We wanted to find the pressure at which Li2TiGeO5 (P4/nmm) had a minimum direct gap of 3.997 eV, give or take 0.010 eV. For that we ran LDA in GPAW. All the crystal structures had been relaxed beforehand with PBEsol, and those were the structures the calculations used. Only the settings 0, 5, 10 and 15 GPa are admissible for the calculations.

We opened with a run at 0 GPa. It returned 3.799 eV.

That first run, at the outermost setting, gave a value that was too low. Nothing lay past it, so we went the other way to 10 GPa, and the result was 3.996 eV.

That landed within the tolerance, which ended the search.